We determine, through calculations with LDA in CP2K, the pressure at which the mean nearest-neighbour distance of Ga6Se7 (P2_1/m) equals 2.5097 Å within 0.0020 Å. Because the runs could be performed only at 0, 2, 4 and 8 GPa, the search for the wanted value is restricted to these settings.

The first run, at 0 GPa, gives 2.5232 Å. The value so far was too high. Because pressure usually brings the atoms closer together, the next run used 2 GPa, which gave 2.5088 Å. That is close enough to the target of 2.5097 Å, and the search is complete after two runs. Interpolated between the calculated settings, the point giving exactly 2.5097 Å lies at about 1.87 GPa.